This section looks at the band gap of MgZn2CdS4 (P3m1). We look for the strain along [0001] under uniaxial stress where it equals 3.35 eV, within 0.01 eV. All runs use PBE0@PBE in GPAW 26.7.0. Before these calculations, the structures had been relaxed with a different method, PBE. The runs are limited to -3, -2, -1 and 0 %.

At 0 %, the first run gives 3.31 eV. The search started at one end of the range, and the result was too low. That leaves only the settings on one side. I chose −2 % for the next run. The result was 3.38 eV. From the last two runs, a straight line puts the target near −1.1 %. We use −1 %, which is nearest. This gives 3.35 eV. That is close enough to the target of 3.35 eV. The search stops here.